This problem asks for the biaxial strain in the (0001) plane that brings the band gap of WMoTe2Se2 (P-6m2) to 0.46 eV, within 0.01 eV. Each run is an r2SCAN+D3(BJ) calculation in GPAW 26.7.0. Calculations can be carried out only at the following settings: -0.5, 0, +0.5 and +1 %.

The search begins at 0 %, where the result is 0.40 eV. This value is too low. Since a single run does not show in which direction to move, a second run is made at +1 %. It gives 0.30 eV. Drawing a straight line through the last two points puts the target near −0.60 %. The next run is therefore made at −0.5 %, the nearest available setting, and gives 0.46 eV. This is within the tolerance, and the search ends here.

All of the runs discussed above appear in the following table, in chronological order.

| strain (%) | band gap (eV) |
|---|---|
| 0 | 0.40 |
| 1 | 0.30 |
| −0.5 | 0.46 |